We searched 8 crystals of space group I-4m2 for a formation energy of −0.47 eV/atom within 0.02 eV/atom, running r2SCAN+D4 in the unnamed plane-wave code on one candidate at a time.

Earlier calculations had given the mean nearest-neighbour distance for every candidate, as listed below.

| candidate | mean nearest-neighbour distance (Å) |
|---|---|
| Al2In3N5 | 2.029 |
| In3AsP2 | 2.569 |
| Ga2AgAsSe2 | 2.468 |
| Al2In3As5 | 2.545 |
| Al2In3Sb5 | 2.748 |
| Al2In3P5 | 2.459 |
| Zn3Cd2SeS4 | 2.408 |
| In3Sb2As | 2.746 |

Earlier results for crystals of space group I-4m2 showed that those with a larger mean nearest-neighbour distance mostly had a higher formation energy, and this guided the choice.

The search began with In3Sb2As, at −0.25 eV/atom.

The result was above the target, so Al2In3As5 came next, at a smaller mean nearest-neighbour distance of 2.545 Å. It gave −0.45 eV/atom.

With this result the crystal was identified, and the search was complete.